The task is to find the pressure that brings the density of ZnCu (CsCl type) to 9.30 g/cm³. A deviation of up to 0.03 g/cm³ is accepted. We use PET-OMAD-S in UPET. The calculations can be done at 0, 2.5, 5, 7.5 and 10 GPa only.

The first run, at 0 GPa, gives 8.70 g/cm³. The value so far is too low. It is known that pressure raises the density. The next run therefore used 5 GPa and gave 9.03 g/cm³. A linear estimate from the last two runs points to about 9.1 GPa. We run the closest setting, 10 GPa, and get 9.31 g/cm³. This matches the target within the tolerance, so the search ends after three runs.